Here we search for the biaxial strain in the (0001) plane at which the minimum direct gap of Ga3InSe3S (P3m1) equals 1.4 eV to within 0.1 eV, using revPBE+D3(BJ) in Quantum ESPRESSO 7.5. All calculations start from structures relaxed with PBE+D3(BJ). The settings we can compute are limited to -2.4, -1.2, 0, +1.2 and +2.4 %.

At 0 %, the first run gives 0.9 eV. We are below the target but do not yet know which way to go, so we also run at -2.4 %. That gives 1.4 eV. That is within the tolerance, so the search stops here.